We search 12 crystals of space group R3m for a minimum direct gap of 1.43 eV. The tolerance is 0.04 eV. Candidates are calculated one at a time with r2SCAN+D4 in VASP 6.6.1. The atomic positions and cells had already been relaxed with r2SCAN+D3(BJ). The mean atomic mass is available for all candidates:

| candidate | mean atomic mass (u) |
|---|---|
| Bi4Te3O3 | 127 |
| Ga2TeSe | 87 |
| BiSbTeSe2 | 123 |
| InSbSe3 | 95 |
| Sb2Te2Se | 116 |
| AgBiPCl | 96 |
| Bi4Te3S3 | 131 |
| GaInTeSe | 98 |
| BiSbTe3 | 143 |
| GaSe | 74 |
| Sb2TeSeS | 96 |
| Bi4Te3Se3 | 146 |

Earlier results for crystals of space group R3m show a trend. Those with a higher mean atomic mass mostly have a smaller minimum direct gap. We use this to guide the choice.

Starting with BiSbTeSe2, we obtain 0.79 eV. We are below the target. We pick a crystal with a lower mean atomic mass. That is Ga2TeSe, with 87 u, and it gives 0.85 eV. Below the target, so we move to a lower mean atomic mass. GaSe (74 u) yields 1.44 eV. That crystal meets the target of 1.43 eV. The search ends after three runs.